The aim is to find, among 13 crystals that contain silicon, one with a mean nearest-neighbour distance of 2.5538 Å (tolerance 0.0300 Å). Each candidate is calculated in turn with LDA in SIESTA 5.4.2. For guidance, the known mean atomic mass of every candidate is listed below.

| candidate | mean atomic mass (u) |
|---|---|
| ZrSiC2 (R3m) | 35.83 |
| Si3Ge (Cc) | 39.22 |
| NiRuSi4 (P4/mmm) | 45.35 |
| Hf2WMoSi8 (Cmm2) | 71.79 |
| Si3GeSn2N8 (Pm) | 36.17 |
| VSiGe (P4mm) | 50.55 |
| HfSiGe2O8 (Pmmm) | 39.99 |
| HfFeNiSi2 (Cccm) | 69.84 |
| ZrSi (Cmmm) | 59.65 |
| GaSi (zinc blende) | 48.90 |
| SiPb2 (fluorite) | 147.49 |
| TaNbSi2 (P4/mmm) | 82.51 |
| ZrPd2Si2 (I4/mmm) | 72.05 |

For crystals that contain silicon, previous results show a trend: higher mean atomic mass, mostly larger mean nearest-neighbour distance. The choice of candidates follows it.

I started with ZrSi. Result: 2.7185 Å. Too high. Moving to a lower mean atomic mass, I ran NiRuSi4 (mean atomic mass 45.35 u) and got 2.3431 Å. A straight line through the last two results puts the target at a mean atomic mass of about 53.38 u. The closest remaining candidate is VSiGe (50.55 u), which gives 2.5612 Å. This crystal meets the target within the tolerance. Total: three runs.